Density of AlGa3Sb4 (Amm2) as a function of share of Ga replaced by In

For AlGa3Sb4 (Amm2), which share of Ga replaced by In gives a density of 5.306 g/cm³? Within 0.004 g/cm³ is close enough. Calculations with PET-MAD-S 1.6 in UPET will tell. Only a fixed set of settings is allowed: 0, 33.3, 50, 83.3 and 100 %.

To begin, we take 0 %. This yields 5.162 g/cm³.

Starting at an extreme setting gave a value that was too low. Only one direction is now open. The next run uses 50 % and returns 5.244 g/cm³.

From the last two runs, a linear estimate gives roughly 88 %. The closest setting we can use is 83.3 %. There the value is 5.295 g/cm³.

That step went the right way but not far enough. We go further, to 100 %. This gives 5.313 g/cm³.

The search ends without a match. Results for the neighbouring settings 83.3 % and 100 % bracket 5.306 g/cm³, but neither is close enough. We keep 100 %, which gives 5.313 g/cm³. A straight line between them meets the target near 94 %.

The table below lists every run described above, in the order in which they were made.

| share replaced (%) | density (g/cm³) |
|---|---|
| 0 | 5.162 |
| 50 | 5.244 |
| 83.3 | 5.295 |
| 100 | 5.313 |